Finding the thickness of a film with (100) faces that gives Zn2CdSeS2 (I-4m2) the wanted electron affinity

The question is at which thickness of a film with (100) faces the electron affinity of Zn2CdSeS2 (I-4m2) reaches 3.81 eV, within 0.02 eV. I answered it with r2SCAN calculations in GPAW. Keep in mind that runs are only possible at 4, 5.9, 7.9 and 9.9 Å, so the answer has to be one of those settings.

The first run, at 9.9 Å, gives 3.86 eV. That first value was too high, and because it came from the setting at the edge of the range, there's just one direction left to try. 7.9 Å came next and gave 3.82 eV. That sits within the tolerance of the target, so no further runs are needed. Total: two runs.